Target: a density of states near the Fermi level of 0.976 states/eV per atom ± 0.030 states/eV per atom for TiAl (P4/mmm), by adjusting the share of Al replaced by Cu. Calculations: PBEsol, FLEUR MaX-R8.1. Settings available for runs: 0, 25, 50, 75 and 100 %. Intermediate values are not covered.

Starting at 25 %, the result is 0.906 states/eV per atom. That is too low, and one run does not show which way to go, so a second run is made at 50 %. It gives 1.067 states/eV per atom. No setting reaches the target. 25 % and 50 % are neighbouring settings whose results bracket 0.976 states/eV per atom, but neither lies within the tolerance. The closer one is 25 %, with 0.906 states/eV per atom. A straight line between the two results reaches the target at about 36 %.